**Tuning the density of NiSe (NiAs type) by varying the biaxial strain in the (0001) plane**

We look for the biaxial strain in the (0001) plane that brings the density of NiSe (NiAs type) to 7.660 g/cm³, with a tolerance of 0.020 g/cm³, using PBEsol calculations in GPAW. Calculations are possible at -2, -1, 0, +1 and +2 %, but not at any setting in between.

The first calculation is made at 0 % and gives 7.750 g/cm³. Our value is too high. It is known that stretching a crystal usually lowers its density, so the search continues with +2 %. This gives 7.593 g/cm³. A linear estimate from the last two runs puts the target at about +1.1 %. The nearest setting we can use is +1 %, giving 7.673 g/cm³. The target of 7.660 g/cm³ is met within the tolerance, and the search ends here.

Below is a summary of all the runs, kept in the order in which they were made.

```json
[
  {"strain (%)": 0, "density (g/cm³)": 7.750},
  {"strain (%)": 2, "density (g/cm³)": 7.593},
  {"strain (%)": 1, "density (g/cm³)": 7.673}
]
```